The aim is to find the pressure at which the volume per atom of ZrWO5 (I4mm) equals 13.77 Å³, within a tolerance of 0.30 Å³. The calculations use PBEsol in Quantum ESPRESSO. The set of settings at which calculations were possible is limited to 0, 5, 10, 15 and 20 GPa.

Calculated at 0 GPa, the value is 19.48 Å³. The value obtained so far is too high. Since pressure lowers the volume per atom, the next run uses 5 GPa, which gives 18.75 Å³.

The direction was correct but the step too small. A further run at 10 GPa yields 17.30 Å³. A straight line through the last two results reaches the target at about 22.2 GPa. The nearest available setting is 20 GPa, which gives 13.60 Å³. This lies within the tolerance around the target of 13.77 Å³, and the search ends after four runs.